### Screening crystals that contain oxygen by their mean nearest-neighbour distance

Calculations with PET-OMAD-S in UPET are used to identify which of 11 crystals that contain oxygen reaches a mean nearest-neighbour distance of 2.16 Å, within 0.01 Å, by taking the candidates one at a time.

The mean atomic mass is already known for every candidate, and the table below lists it.

| candidate | structure | mean atomic mass (u) |
|---|---|---|
| CrReO6 | P4/mmm | 41.8 |
| BaCO3 | Pnma | 39.5 |
| HfTiO4 | I4_1/amd | 48.4 |
| RbLaTa2O7 | P4/mmm | 63.5 |
| SbAsO4 | I4_1/a | 43.4 |
| Ca2SeO | P4/mmm | 43.8 |
| TiCd2SnO6 | R3 | 48.7 |
| ZrHfTi2O8 | P1 | 41.1 |
| In3BiO6 | R3 | 64.9 |
| ZrNbPb2O6 | P4/mmm | 69.5 |
| Zr3TiO8 | C222 | 37.5 |

Since earlier results for crystals that contain oxygen show that a higher mean atomic mass mostly goes with a larger mean nearest-neighbour distance, the mean atomic mass of each candidate serves as a guide in choosing which one to try.

For the first candidate, ZrHfTi2O8, the mean nearest-neighbour distance is found to be 1.98 Å.

Because the last value is too low, the next candidate should have a higher mean atomic mass. TiCd2SnO6, at 48.7 u, is chosen and yields 2.02 Å.

Being below the target, the result points toward a higher mean atomic mass, so we calculate RbLaTa2O7 (63.5 u) and find 2.11 Å.

Since the value lies below the target, we turn to a crystal with a higher mean atomic mass, namely In3BiO6 with 64.9 u, and obtain 2.16 Å.

With that, the search is over, since this crystal matches the target within the tolerance after four runs.